The density of RbKNb2O6 (P4/mmm) should reach 5.157 g/cm³ within 0.005 g/cm³. The strain along [001] under uniaxial stress is varied to find the point. Method: r2SCAN, program: the unnamed code. The available settings are -1.6, -0.8, 0, +0.8 and +1.6 %. No others can be run.

The first run is at -0.8 %. It gives 5.227 g/cm³.
The result is too high. From physics, stretching a crystal usually lowers its density. That points to +0.8 % as the next setting. +0.8 % gives 5.172 g/cm³.
The last two points on a straight line give about +1.24 % for the target. The run goes to +1.6 %, the nearest option, and gives 5.145 g/cm³.
The search ends without a match. Settings +0.8 % and +1.6 % bracket the target of 5.157 g/cm³. Neither is close enough. +1.6 % comes closest, with 5.145 g/cm³. Interpolating between the two gives about +1.24 %.